To find the strain along [100] under uniaxial stress for which the mean nearest-neighbour distance of Ta2Nb2CN3 (Cm) is 2.193 Å (within 0.001 Å), I ran a series of SevenNet-l3i5 calculations in SevenNet 0.13.0. Only -3, -2, -1 and 0 % can be used as settings.

Starting at −3 %, I obtain 2.181 Å. I found the value to be too low. As stretching a crystal usually moves its atoms apart, the next setting to try was −1 %, and it gave 2.193 Å. That is close enough to the target of 2.193 Å, and no further runs were needed.